### Locating a target minimum direct gap among crystals of space group P4/nmm

The question is which of 9 crystals of space group P4/nmm has a minimum direct gap of 3.3 eV, within 0.2 eV. The minimum direct gap is calculated with LDA in Elk 10.4.9, one candidate at a time. The crystal structures had been relaxed beforehand with PBEsol.

The mean atomic mass of each candidate is already known and is listed below.

```
candidate  mean atomic mass (u)
BaClF                      63.9
NaZnP                      39.8
KNaTe                      63.2
PbClF                      87.2
BaBrF                      78.7
RbNaO                      41.5
KLiTe                      57.9
ZrSO                       46.4
BaIF                       94.4
```

Earlier results for crystals of space group P4/nmm show that those with a higher mean atomic mass mostly have a larger minimum direct gap. The choice of candidate follows this rule.

The first candidate is BaIF, with a minimum direct gap of 3.7 eV. Since the result lies above the target, the next candidate should have a lower mean atomic mass. The choice is PbClF (87.2 u), giving 3.2 eV. The result meets the target of 3.3 eV within the tolerance, so this is the crystal sought.